## Adjustment of biaxial strain in the (001) plane to obtain a prescribed mean nearest-neighbour distance for HfSi2GeO8 (Imm2)

The biaxial strain in the (001) plane at which the mean nearest-neighbour distance of HfSi2GeO8 (Imm2) equals 1.8167 Å within 0.0002 Å is sought. Calculations are carried out with PBEsol in GPAW 26.7.0. The available settings are limited to -2, -1, 0, +1 and +2 %, and no runs are possible at other values.

At 0 %, a value of 1.8136 Å is obtained in the first run.
The next setting is +2 %, since the value so far is too low and stretching a crystal usually moves its atoms apart. The run with +2 % returns 1.8167 Å.
The target is thereby met within the tolerance, so no further runs are made.